Finding a crystal with a chosen band gap among crystals that contain tantalum

Using GPAW with revPBE, I determine which of 10 crystals that contain tantalum has a band gap of 3.8 eV, to within 0.1 eV, by calculating one candidate after another. I took the crystal structures from a previous relaxation with PBEsol.

I use the known mean atomic mass of each candidate, given in this table:

| candidate | structure | mean atomic mass (u) |
|---|---|---|
| TiTaSi2Ge2 | C2 | 71.71 |
| KLiTa2O6 | R3 | 50.39 |
| TiTaRu2 | P4/mmm | 107.74 |
| Hf2TaNbC4 | Imma | 84.86 |
| HfTiTa2Nb2C6 | P3m1 | 70.51 |
| TaAlO4 | P2/c | 45.32 |
| LaTaO4 | P-4m2 | 63.98 |
| Ta2VN3 | P-6 | 75.81 |
| Y3TaO7 | Cmcm | 50.88 |
| Ta2O5 | C2/m | 63.13 |

Guide for the search: among crystals that contain tantalum, earlier results show that a higher mean atomic mass mostly comes with a smaller band gap.

Run 1: LaTaO4, with a band gap of 2.1 eV.

The last value is too low. I continue with TaAlO4, whose mean atomic mass of 45.32 u is lower, and get 3.7 eV.

This crystal is the one I was looking for, so the search ends here.